The task was to find a crystal with a substitution energy of 3.0 eV, within 0.3 eV, among 12 point defects in crystals that contain nitrogen. Calculations used PBEsol in the unnamed plane-wave code, one crystal after another.

Earlier calculations gave the change in volume per atom of each candidate. The table lists them.

| candidate | crystal structure | defect | change in volume (%) |
|---|---|---|---|
| AgCSN | Pnnm | Bi-doped, cell of 32 atoms | 3.9 |
| ScInN2 | Pmn2_1 | S-doped, cell of 32 atoms | 3.8 |
| Ti2CN | R-3m | B-doped, cell of 28 atoms | 1.2 |
| HfTi2CN2 | Imm2 | Pb-doped, cell of 30 atoms | 4.0 |
| Hf2CN | P-3m1 | Ti-doped, cell of 36 atoms | -0.9 |
| MoN | P6_3/mmc | Ti-doped, −0.8% biaxial strain in the (0001) plane, cell of 32 atoms | -0.3 |
| Sc3Ga2InN6 | Cm | Hg-doped, cell of 48 atoms | 0.5 |
| Zr2CN | R-3m | O-doped, cell of 28 atoms | 0.0 |
| SiN2 | Pa-3 | Sn-doped, cell of 48 atoms | 2.9 |
| Nb4WCN4 | P3m1 | S-doped, cell of 40 atoms | 1.8 |
| Zr3InN2 | P6_3/mmc | P-doped, cell of 36 atoms | 2.5 |
| TiN | I4/mmm | C-doped, +0.75% biaxial strain in the (001) plane, cell of 32 atoms | 0.2 |

Among point defects in crystals that contain nitrogen, a larger change in volume per atom had mostly gone with a higher substitution energy in earlier results. We used this to choose.

Pb-doped HfTi2CN2 was calculated first. The substitution energy was 8.2 eV. Too high. The next candidate needed a smaller change in volume per atom. B-doped Ti2CN had 1.2 % and gave 2.9 eV. This was the one. It met the target of 3.0 eV, and the search ended after two runs.